Our goal here is a density of 5.59 g/cm³ for HfTi3O8 (Immm), within 0.01 g/cm³. We vary the biaxial strain in the (001) plane and calculate each setting with AM05 in SIESTA 5.4.2. Here the calculations cover 0, +0.75, +1.5 and +2.25 % and no other settings.

Our first try is at 0 %, and it comes out at 5.73 g/cm³.

Right now we are too high. Here the physics helps: stretching a crystal usually lowers its density. That points us to +1.5 %, which gives 5.59 g/cm³.

This one lands close enough to 5.59 g/cm³, inside the tolerance, and the search ends.